**Crystals that contain chlorine with a prescribed band gap**

Among 13 crystals that contain chlorine, one with a band gap of 4.636 eV, within 0.100 eV, is sought. Candidates are calculated one at a time with AM05 in SIESTA. The calculations start from structures relaxed earlier with PBEsol. For all candidates, the mean atomic mass is known in advance:

```json
[
  {"candidate": "Cs4NaLiSb2Cl12 (I4/mmm)", "mean atomic mass (u)": 61.5},
  {"candidate": "BaAlGaCl2O3 (P-62c)", "mean atomic mass (u)": 44.1},
  {"candidate": "Ba10As5Br4Cl (R-3m)", "mean atomic mass (u)": 105.1},
  {"candidate": "K4TaAlCl12 (R-3m)", "mean atomic mass (u)": 43.9},
  {"candidate": "Ba10P5Br4Cl (R-3m)", "mean atomic mass (u)": 94.2},
  {"candidate": "Na2GaH4ClO4 (P4/nmm)", "mean atomic mass (u)": 18.3},
  {"candidate": "CaNiCl3 (cubic perovskite)", "mean atomic mass (u)": 41.0},
  {"candidate": "Na2ScH4ClO4 (P4/nmm)", "mean atomic mass (u)": 16.2},
  {"candidate": "Na2BH4ClO4 (P4/nmm)", "mean atomic mass (u)": 13.4},
  {"candidate": "K3Mo2ClO7 (P6_3/mmc)", "mean atomic mass (u)": 35.1},
  {"candidate": "BiSeCl (Pnma)", "mean atomic mass (u)": 107.8},
  {"candidate": "Na2AlH4ClO4 (P4/nmm)", "mean atomic mass (u)": 14.7},
  {"candidate": "Na2InH4ClO4 (P4/nmm)", "mean atomic mass (u)": 22.0}
]
```

The choice is guided by earlier results for crystals that contain chlorine, in which the band gap is mostly smaller where the mean atomic mass is higher.

The search starts with Na2GaH4ClO4, which gives 4.279 eV. This result is too low, so a crystal with a lower mean atomic mass is taken next: Na2BH4ClO4, with a mean atomic mass of 13.4 u. It gives 4.844 eV. Since the result is too high, Na2ScH4ClO4 is taken next, with its higher mean atomic mass of 16.2 u. It gives 4.688 eV. This crystal is therefore the one sought, found after three runs.